**Screening of crystals that contain beryllium for a target Debye temperature**

Among 15 crystals that contain beryllium, a crystal with a Debye temperature of 452.3 K, within 10.0 K, was sought. The Debye temperature was calculated for one candidate at a time with SevenNet-l3i5 in SevenNet.

The table below lists the volume per atom of each candidate as known from earlier calculations.

| candidate | volume per atom (Å³) |
|---|---|
| MgBeSi2As4 (I-4) | 21.6 |
| La2YScBe4O10 (P1) | 11.1 |
| MgBeGe2As4 (I-4) | 22.9 |
| KBe2BCl2O3 (R32) | 16.9 |
| KBe2BH2O3 (R32) | 12.3 |
| Be2Hg2SeS3 (P3m1) | 21.1 |
| Zn2Be2TeSe3 (Pmm2) | 21.9 |
| LaScBe2O5 (Cc) | 11.4 |
| ZnBeS2 (I-42d) | 17.1 |
| LiBeCuIr (F-43m) | 11.0 |
| Na2BeO2 (I4/mmm) | 13.1 |
| Be2Cd3Te5 (R3m) | 31.0 |
| Zn6Be2TeSeS6 (Pm) | 20.4 |
| MnBeSe2 (P-4m2) | 21.7 |
| ZnBe2CdTeSe3 (Pmm2) | 23.2 |

For crystals that contain beryllium, earlier results indicate that the Debye temperature tends to be lower when the volume per atom is larger. This was used to select the next candidate.

For Zn2Be2TeSe3, the first candidate, the calculated Debye temperature is 288.1 K. The result is too low. The next candidate, Na2BeO2, has a smaller volume per atom (13.1 Å³) and gives 452.5 K. This crystal meets the criterion, and the search stops here.